### Selecting one of the crystals that contain ruthenium by its density

This section searches 16 crystals that contain ruthenium for a density of 13.4 g/cm³, with a tolerance of 0.4 g/cm³. The density is calculated for each candidate in turn, with LDA in SIESTA 5.4.2. The mean atomic mass of each candidate is already known and is listed below:

```
candidate,structure,mean atomic mass (u)
SrCaRu4P4,Cmmm,65.59
Ru3W3P2,Pm,114.58
RuSe4,C2/m,83.39
PdPt2RuSi4,Pm,88.75
Ta2RuW,Heusler,161.70
Ru2P,antifluorite,77.70
Co2NiRuSi8,P4/mmm,41.86
PtIr2RuSi4,Pm,99.12
RhRu3,Pmm2,101.53
Ru3Si2,P-3m1,71.88
TiRu4Mo3,Cmmm,92.50
RuWCN,P6_3mc,77.73
TaCoIrRu,Pmmm,133.29
NbAlRu2,Heusler,80.51
NiRu3,Pmm2,90.48
Co3RuSi8,Pmmm,41.88
```

Earlier results for crystals that contain ruthenium show that those with a higher mean atomic mass mostly have a higher density. This guides the choice of the next candidate.

1. The search starts with SrCaRu4P4, whose density comes out as 6.8 g/cm³.
2. The value falls short of the target. Next is Ru3W3P2, which has a higher mean atomic mass (114.58 u), and it gives 13.6 g/cm³.

With this result the target is met, and the search among the crystals is complete.